**Selecting one of the crystals of three elements by its Drude plasma energy**

Which of 13 crystals of three elements has a Drude plasma energy of 4.0 eV, within 0.1 eV? The Drude plasma energy is calculated for one candidate at a time with PBE in VASP. The Fermi velocity of each candidate is known from earlier calculations. The table lists it.

```
candidate  structure  mean Fermi velocity (×10⁵ m/s)
TiAl2Co         R-3m                            2.40
TiNbB2        P4/mmm                            6.66
Co2IrRu       P4/mmm                            3.94
HfVGe2          R-3m                            2.56
HfTaC2          R-3m                            7.38
Co2NiIr         P3m1                            2.58
TiTaC2          R-3m                            6.62
InAg2Au         P3m1                           11.06
ZrVC2           R-3m                            3.92
CoNi2Pd       I4/mmm                            2.52
FeNi2Ir        P-3m1                            2.49
Co2NiIr         Pmm2                            2.63
ZrTaC2          R-3m                            7.19
```

In crystals of three elements, Fermi velocity and Drude plasma energy mostly rise together, according to earlier results. So a higher Fermi velocity points to a higher Drude plasma energy. This guides the choice.

The search starts with Co2NiIr (Pmm2), whose Drude plasma energy is 5.0 eV. The result lies above the target. Next is TiAl2Co, with a lower Fermi velocity of 2.40 ×10⁵ m/s. It gives 4.0 eV. This is the crystal that was sought. The search ends.